# Finding the share of Sb replaced by As that gives GaAlSb2 (R3m) the wanted density

Task: find the share of Sb replaced by As at which the density of GaAlSb2 (R3m) reaches 4.83 g/cm³, within 0.01 g/cm³. We answer this with PET-MAD-S 1.6 calculations in UPET. The available settings are 0, 12.5, 50, 75 and 100 %. No other values can be used.

First we calculate at 100 %. This gives 4.48 g/cm³.

The result of the first run, at an end setting, is too low. This leaves settings on one side only. So 75 % is the next choice. It gives 4.59 g/cm³.

From the last two runs, a straight line points to about 20 %. We use 12.5 %, the nearest available setting. The result is 4.81 g/cm³.

That was the right direction, but we are not there yet. Next we run at 0 %. It gives 4.83 g/cm³.

That meets the target of 4.83 g/cm³. No more runs are needed.